Among 11 crystals that contain tantalum, one with a maximum zone-centre phonon frequency without LO shift of 242.7 cm⁻¹ (tolerance 20.0 cm⁻¹) is sought. Candidates are calculated one after the other with PET-MAD-S 1.6 in UPET 0.3.1.

The following table lists the candidates together with their known mean atomic mass.

\begin{tabular}{lr}
\hline
candidate & mean atomic mass (u) \\
\hline
TaNbN2 (Pmmn) & 75.47 \\
Ta4Nb3C7 (R-3m) & 77.61 \\
TaNb3C4 (Pm-3m) & 63.46 \\
TaWSi2Ge2 (P4mm) & 94.37 \\
TiTa2NbAl12 (Pmmm) & 51.65 \\
Ta2Cl (C2/m) & 132.45 \\
ZrTa2NbSi2 (Fmm2) & 100.37 \\
SrLi2Ta2S7 (I4/mmm) & 57.32 \\
TaTlF8 (Amm2) & 53.73 \\
Ta2NbVO10 (Amm2) & 47.55 \\
ScTa5 (P-62m) & 158.28 \\
\hline
\end{tabular}

Since earlier results for crystals that contain tantalum show that a higher mean atomic mass mostly goes with a lower maximum zone-centre phonon frequency without LO shift, the mean atomic mass serves as a guide in this search. Starting with ZrTa2NbSi2, we obtain a maximum zone-centre phonon frequency without LO shift of 385.9 cm⁻¹. To bring the value down, we go to a higher mean atomic mass. The candidate Ta2Cl, at 132.45 u, gives 244.2 cm⁻¹. This is the crystal that was looked for, so the search ends here.